### Picking a crystal with a set mean nearest-neighbour distance from crystals that contain sulfur

Which of 15 crystals that contain sulfur has a mean nearest-neighbour distance of 2.722 Å, within 0.030 Å? The mean nearest-neighbour distance is calculated for one candidate at a time, with RPBE in SIESTA 5.4.2. For every candidate, the mean atomic mass is known in advance and given below.

<table>
<tr><th>candidate</th><th>structure</th><th>mean atomic mass (u)</th></tr>
<tr><td>ZnBe3TeSe2S</td><td>Cm</td><td>51.25</td></tr>
<tr><td>Li5CuSO2</td><td>P4/mmm</td><td>18.03</td></tr>
<tr><td>Cd3Pb3Te3Se2S</td><td>Cm</td><td>127.64</td></tr>
<tr><td>ZnCd2Te2S</td><td>P3m1</td><td>96.24</td></tr>
<tr><td>TiPbSO2</td><td>P4/mmm</td><td>63.83</td></tr>
<tr><td>Mg2ZnCd3Se5S</td><td>P3m1</td><td>73.18</td></tr>
<tr><td>ZnCdSeS</td><td>R3m</td><td>72.21</td></tr>
<tr><td>Ba2Hf2S3O3</td><td>Fmmm</td><td>77.58</td></tr>
<tr><td>SnPbSO2</td><td>P4/mmm</td><td>77.99</td></tr>
<tr><td>Cd7Se5S2</td><td>Immm</td><td>88.99</td></tr>
<tr><td>Ni3Sn2S2</td><td>R-3m</td><td>68.23</td></tr>
<tr><td>MgAlInS4</td><td>Imma</td><td>42.05</td></tr>
<tr><td>LiBS2</td><td>I-42d</td><td>20.47</td></tr>
<tr><td>Zn2Cd2SeS3</td><td>Pm</td><td>66.34</td></tr>
<tr><td>MgZnSeS</td><td>R3m</td><td>50.18</td></tr>
</table>

Earlier results for crystals that contain sulfur show that those with a higher mean atomic mass mostly have a larger mean nearest-neighbour distance. This guides the choice of candidates.

We start with ZnBe3TeSe2S, which gives 2.280 Å. The result lies below the target. The next candidate therefore has a higher mean atomic mass: ZnCd2Te2S, at 96.24 u, which gives 2.706 Å. With this result, the search has found its crystal after two runs.